We look for the biaxial strain in the (100) plane that brings the density of ZrSiO4 (I4_1/a) to 5.25 g/cm³ (tolerance 0.01 g/cm³), calculating with PET-OMAD-S in UPET. Settings available for runs: -2, -1, 0, +1 and +2 %. Intermediate values are not covered.

Starting at 0 %, the result is 5.19 g/cm³.

So far the result is too low. It is known that stretching a crystal usually lowers its density, so -2 % is the next setting to try. It gives 5.32 g/cm³.

A straight line through the two latest runs hits the target near -0.9 %, so the next run is at -1 %. It gives 5.25 g/cm³.

The result lies within the tolerance, and the search ends after three runs.

The following table gives every run from this page in the order it was made.

```
strain (%)  density (g/cm³)
0                      5.19
-2                     5.32
-1                     5.25
```